This section looks among 14 crystals that contain ruthenium for one whose elastic constant C12 lies within 4 GPa of 136 GPa. Each candidate was calculated in turn with PBEsol in the unnamed code. The table below lists the formation energy of each candidate, taken from earlier calculations.

```
candidate   structure  formation energy (eV/atom)
Al3Ru4Mo       I4/mmm                       -0.54
NbCo2Ru        P4/mmm                       -0.17
HfRu2Si2       I4/mmm                       -0.76
Al2CuRu3        P-3m1                       -0.26
NiAgRu2        P4/mmm                        0.51
NbRuMo2        P4/mmm                        0.05
VRuGe           P-6m2                       -0.27
Ti2RuMo       Heusler                       -0.39
Ti3Ru2W        P4/mmm                       -0.49
HfTaNbRu3        P4mm                       -0.40
Ba2LaRuO6         R-3                       -2.46
NbAlNiRu         P4mm                       -0.41
AlRu2Mo        P4/mmm                       -0.26
Ba2SrRuSe6        R-3                       -1.06
```

Earlier results for crystals that contain ruthenium show that those with a higher formation energy mostly have a higher elastic constant C12, and I used this to guide the choice.

1. A first calculation for VRuGe gave 267 GPa.
2. This is too high, so I turned to a crystal with a lower formation energy: Ba2LaRuO6, whose formation energy is -2.46 eV/atom. It gave 136 GPa.

With this result inside the tolerance, this crystal is the one sought, found after two runs.